At what share of Ba replaced by Sr does the mean nearest-neighbour distance of BaO2 (I4/mmm) reach 1.8625 Å, within 0.0010 Å? We answer this with calculations using MACE-MPA-0+D3(BJ) in MACE 0.3.16. Only the following settings are available for runs: 0, 25, 50, 75 and 100 %.

We begin at 50 % and obtain 1.8712 Å. This is too high, and one run cannot tell us which way to go. A second run at 100 % gives 1.8618 Å. That is within the tolerance, and the search is complete.